Here the task is to find which biaxial strain in the (0001) plane gives TaBiSe4 (P-6m2) a mean nearest-neighbour distance of 2.7545 Å, within 0.0010 Å, and PBE+D3(BJ) calculations in VASP 6.6.1 do the work. What we have to work with is a fixed set of settings, namely -3, -1.5, 0, +1.5 and +3 %.

Beginning at +3 %, the result is 2.7710 Å. What we have so far is too high. Physics helps here: stretching a crystal usually moves its atoms apart. Following that, the next setting is +1.5 %, and it gives 2.7623 Å.

Drawing a straight line through the last two points puts the target near +0.2 %, so we go to 0 %, the closest available setting, and get 2.7541 Å. That is within the tolerance of the target, so the search stops here.